Finding the strain along [001] under uniaxial stress that gives NbCrN2 (P4/mmm) the Fermi velocity I want

The question is at which strain along [001] under uniaxial stress the Fermi velocity of NbCrN2 (P4/mmm) reaches 5.89 ×10⁵ m/s, within 0.01 ×10⁵ m/s, and PBEsol calculations in Quantum ESPRESSO are used to find it. Only -0.8, 0, +0.8 and +1.6 % are available as settings for the runs.

At 0 %, the first result is 6.07 ×10⁵ m/s. That is too high, and since a single run does not show which way to go, a second run was made at -0.8 %, giving 6.14 ×10⁵ m/s. A straight line through the last two runs reaches the target at about +2.06 %. The nearest available setting is +1.6 %, which gives 5.89 ×10⁵ m/s. This is close enough to the target of 5.89 ×10⁵ m/s, and the search ends after three runs.